The goal is the pressure at which TlPbI2Cl (P4/mmm) has a lattice parameter c of 5.471 Å, to within 0.020 Å. Each run uses PET-MAD-S 1.6 in UPET. The choice of setting is limited to 0, 1.5, 3 and 4.5 GPa.

We start at 0 GPa and get 5.510 Å.

So far the result is too high. We know that pressure usually shortens the lattice parameters. That points to 3 GPa, which gives 5.330 Å.

Since the target falls between the values at 0 GPa and 3 GPa, 1.5 GPa comes next. This gives 5.410 Å.

The search ends without a match. The target, 5.471 Å, lies between the results for 0 GPa and 1.5 GPa, and both miss the tolerance. Closest: 0 GPa, giving 5.510 Å. Linear interpolation puts the target near 0.6 GPa.